## Search for the biaxial strain in the (10-10) plane that yields a target minimum direct gap in CsAu3O2 (P-3m1)

The biaxial strain in the (10-10) plane required for the minimum direct gap of CsAu3O2 (P-3m1) to reach 2.003 eV, within a tolerance of 0.007 eV, is located by a series of TPSS runs in Quantum ESPRESSO 7.5. All calculations were carried out on structures previously relaxed with PBE. The search was confined to the discrete settings -2.25, -1.5, -0.75 and 0 %.

A value of 2.145 eV results from the initial calculation at 0 %. The value from the first run at an extreme setting was found to be too high, which left settings on one side only. -1.5 % was taken next and gave 2.058 eV. A linear estimate from the last two runs places the target near -2.45 %, so the closest available setting, -2.25 %, is used next and yields 2.006 eV. With this value, the target of 2.003 eV is reached within the tolerance after three runs, and the search was stopped.

The runs are summarized below in chronological order.

| strain (%) | minimum direct gap (eV) |
|---|---|
| 0 | 2.145 |
| -1.5 | 2.058 |
| -2.25 | 2.006 |